## Finding the share of Na replaced by Mg that brings Na (hcp) to a chosen Young's modulus

We look for the share of Na replaced by Mg that brings the Young's modulus of Na (hcp) to 26.51 GPa, within 2.00 GPa, using PET-OMAD-S calculations in UPET. We can compute the crystal only at 0, 16.7, 66.7, 83.3 and 100 %.

Starting at 100 %, we get 49.77 GPa.
The search starts at an extreme setting, and the value there is too high. That leaves only one direction to go. Setting 66.7 % comes next and yields 27.48 GPa.
This result lies close enough to the target of 26.51 GPa, and the search ends after two runs.